At which shear strain between [001] and [110] does SnS2 (Fd-3m) attain a band gap of 2.00 eV, within a tolerance of 0.01 eV? Calculations with TASK in GPAW are used to answer this. The crystal structures used in these calculations had previously been relaxed with HSE06. Runs can be carried out at 0, +1.2, +2.4 and +3.6 % only.

The first run, at 0 %, gives 2.14 eV. With the first run placed at the limit of the range and its value above the target, the choice of direction is fixed. The workflow proceeds to +1.2 %, for which the result is 2.11 eV. The change was in the correct direction but insufficient. Continuing to +2.4 % gives 2.06 eV. On a linear estimate from the last two runs, the target lies near +3.8 %. The closest setting available is +3.6 %, and the result there is 2.00 eV. The result at +3.6 %, 2.00 eV, lies within the tolerance, and the search ends after four runs.